At which biaxial strain in its plane does the minimum direct gap of GeSnSeS (single layer) come to 1.704 eV? We accept results within 0.004 eV. The calculations use LAK in VASP. The structures used here come from an earlier relaxation with LDA. The runs are limited to 0, +1, +2 and +4 %.

We begin with a run at 0 %. It gives 1.666 eV. The search started at one end of the range, and the result was too low. That leaves only the settings on one side. I chose +2 % for the next run. The result was 1.711 eV. One of the runs at 0 % and +2 % is too high and one is too low. So we choose +1 %, between them. The result is 1.692 eV. +1 % and +2 % are neighbouring settings. Their results enclose the target of 1.704 eV. Still, both miss the tolerance. The nearer result is for +2 %, at 1.711 eV. A straight line between them meets the target at about +1.6 %.